Target: a lattice parameter a of 4.84 Å ± 0.02 Å for ZnGeSeC (I2_12_12_1). Setting varied: pressure. Method: PET-OMat-S+D3(BJ) in UPET. Runs are available only at 0, 5, 10 and 20 GPa.

Run 1 at 0 GPa: 4.94 Å. The result so far is too high. Since pressure usually shortens the lattice parameters, the next run uses 10 GPa, which gives 4.77 Å. The last two results, joined by a straight line, point to about 5.9 GPa. We run the nearest available setting, 5 GPa, and obtain 4.85 Å. This is within the tolerance, and the search ends.